**Surface energy among films that contain indium**

Among 9 films that contain indium, one with a surface energy of 0.57 J/m², within 0.01 J/m², was sought. Candidates were calculated one after another with WC, using SIESTA.

The following table lists the mean nearest-neighbour distance of every candidate, as obtained in earlier calculations.

| candidate | crystal structure | film | mean nearest-neighbour distance (Å) |
|---|---|---|---|
| CuInS2(110) | I-42d | 3.9 Å | 2.310 |
| ScInN2(110) | P4/mmm | 6.8 Å | 2.235 |
| AlInAs2(11-20) | R3m | 8.4 Å | 2.508 |
| In3As2N(100) | Imm2 | 6.0 Å | 2.321 |
| InBi(110) | zinc blende | 7.3 Å | 2.930 |
| GaInBi2(11-20) | R-3m | 4.3 Å | 2.865 |
| GaInAsP(11-20) | R3m | 8.1 Å | 2.451 |
| AgInTe2(11-20) | R3m | 9.3 Å | 2.761 |
| In2SbAs(11-20) | R3m | 8.9 Å | 2.697 |

The choice of candidates followed earlier results for films that contain indium, in which a larger mean nearest-neighbour distance mostly came with a lower surface energy. The search began with AgInTe2(11-20), which gave 0.22 J/m². Since the value fell short of the target, the next candidate was GaInAsP(11-20), with a smaller mean nearest-neighbour distance of 2.451 Å. Its result was 0.57 J/m². As this crystal met the target of 0.57 J/m², it was taken as the result of the search.